At which biaxial strain in the (0001) plane does the static permittivity of LiAlO2 (R-3m) reach 13.78, within 0.20? Calculations with PBE in the unnamed plane-wave code are used to find out. Calculations are available only at -2.4, -1.2, 0, +1.2 and +2.4 %.

Run one is made at 0 % and gives 12.74.

This is too low, and one run does not show which direction to take. A second run at +1.2 % gives 13.78.

With the target at 13.78, the result falls within the tolerance. The search therefore stops.